### Searching sulfur vacancies for a chosen defect formation energy

In this example we search among 14 sulfur vacancies. The goal is a defect formation energy of 3.12 eV, within 0.07 eV. We run PBE+D3(BJ) calculations in VASP 6.6.1, one candidate after another. Before we start, let us look at what is known. Earlier calculations provide the maximum shift of a host atom of each candidate. The table lists them.

| candidate | crystal structure | defect | max. shift of a host atom (Å) |
|---|---|---|---|
| Ga4TeSeS2 | P3m1 | S vacancy (site 1 of 2), cell of 31 atoms | 0.13 |
| Mo4Te3S5 | Cm | S vacancy (site 5 of 5), cell of 23 atoms | 0.10 |
| ReSnS4 | P-6m2 | S vacancy (next to 3 Sn), cell of 23 atoms | 0.16 |
| NbW3SeS7 | Pm | S vacancy (site 7 of 7), cell of 23 atoms | 0.09 |
| HfSeS | P3m1 | S vacancy, cell of 26 atoms | 0.32 |
| Mo2SeS3 | P-3m1 | S vacancy (site 3 of 3), cell of 35 atoms | 0.08 |
| ZrTiS4 | P3m1 | S vacancy (site 3 of 4), cell of 23 atoms | 0.27 |
| ZrSn2S6 | C2/m | S vacancy (next to 2 Sn and 1 Zr), cell of 26 atoms | 0.60 |
| HfTiSe2S2 | Pm | S vacancy (next to 2 Hf and 1 Ti), cell of 23 atoms | 0.36 |
| WMoSe2S2 | P-6m2 | S vacancy, cell of 23 atoms | 0.04 |
| Hf2TiS6 | P-3m1 | S vacancy (site 2 of 3), cell of 35 atoms | 0.27 |
| TaMo3Te2S6 | P-6m2 | S vacancy (site 2 of 3), cell of 35 atoms | 0.45 |
| W4SeS7 | Cm | S vacancy (site 3 of 7), cell of 23 atoms | 0.05 |
| HfSnS4 | P-3m1 | S vacancy (next to 3 Sn), cell of 23 atoms | 0.68 |

Earlier work on sulfur vacancies gives us a hint. If the maximum shift of a host atom is larger, the defect formation energy is mostly lower. We follow this hint when choosing.

The search starts at the S vacancy in WMoSe2S2. There the defect formation energy is 3.71 eV.

The value lies above the target. The next candidate should have a larger maximum shift of a host atom. The S vacancy in ReSnS4 has 0.16 Å, and it gives 1.35 eV.

By a straight line through the last two points, the target lies near 0.07 Å in maximum shift of a host atom. The S vacancy in Mo2SeS3 (0.08 Å) is nearest and gives 3.33 eV.

A linear estimate from the last two results places the target near a maximum shift of a host atom of 0.09 Å. The closest remaining candidate is the S vacancy in NbW3SeS7, at 0.09 Å, giving 3.15 eV.

This crystal is the one we wanted. The search ends after four runs.